Control of the strain normal to the plane of SnPbTeSe (P4/mmm) through the biaxial strain in the (001) plane

At which biaxial strain in the (001) plane does the strain normal to the plane of SnPbTeSe (P4/mmm) come to −0.46 %, within 0.04 %? We answered this with PBE calculations in VASP 6.6.1. Only -3, -1.5, +1.5 and +3 % are available as settings for the runs.

The first run, at −1.5 %, gives 0.21 %. The current result is too high. Because a crystal that is stretched in a plane usually gets thinner across it, the search moved to +1.5 %, which gave −0.22 %. A straight line through the last two runs reaches the target at about +3.2 %. The nearest available setting is +3 %, which gives −0.46 %. The target was −0.46 %, and this result is within the tolerance. The search ended after three runs.